The ionisation energy across films with (010) faces and the search for a chosen value

Among 10 films with (010) faces, the search is for a crystal with an ionisation energy of 4.0 eV, within 0.1 eV, and the candidates are taken one by one and calculated with LDA using VASP. The geometries were not relaxed anew here, but taken from an earlier relaxation with PBE. As a starting point, the table below collects the band gap of each candidate, as obtained in earlier calculations.

<table>
<tr><th>candidate</th><th>crystal structure</th><th>film</th><th>band gap (eV)</th></tr>
<tr><td>YScAlInN4(010)</td><td>Cm</td><td>8.8 Å</td><td>1.3</td></tr>
<tr><td>ZrHf3O8(010)</td><td>Cmmm</td><td>10.4 Å</td><td>2.6</td></tr>
<tr><td>Cd4SeS3(010)</td><td>Cm</td><td>4.2 Å</td><td>2.2</td></tr>
<tr><td>YSc3In3Bi2N9(010)</td><td>–</td><td>7 Å, Bi at the surface</td><td>0.6</td></tr>
<tr><td>GeSnS2(010)</td><td>Cm</td><td>7.9 Å</td><td>1.0</td></tr>
<tr><td>Ge4SnTe4S(010)</td><td>Cm</td><td>6.3 Å</td><td>0.6</td></tr>
<tr><td>ZrO2(010)</td><td>P2_1/c</td><td>7.9 Å</td><td>2.2</td></tr>
<tr><td>Ge2TeS(010)</td><td>Cm</td><td>4.0 Å</td><td>1.0</td></tr>
<tr><td>Ba2Sn(010)</td><td>Pnma</td><td>11.4 Å</td><td>0.2</td></tr>
<tr><td>BiSeI(010)</td><td>Pnma</td><td>8.4 Å</td><td>1.8</td></tr>
</table>

Earlier results for films with (010) faces show that those with a larger band gap mostly have a higher ionisation energy, and this trend guides the choice of candidates. The search opens with YScAlInN4(010), for which the ionisation energy comes to 4.5 eV. Because the value exceeds the target, GeSnS2(010) is tried next, since its band gap of 1.0 eV is smaller. It returns 5.0 eV. This result for GeSnS2(010) departs from the expected trend and moves away from the target, a sign that other factors besides the band gap play a part. The search is therefore continued. With the value too high, the next choice is Ba2Sn(010), which has a smaller band gap of 0.2 eV and gives 2.7 eV. Because the value is below the target, YSc3In3Bi2N9(010) is tried next, since its band gap of 0.6 eV is larger. It returns 4.0 eV. With this result, the crystal in question is identified as the one that was sought, after four runs in total.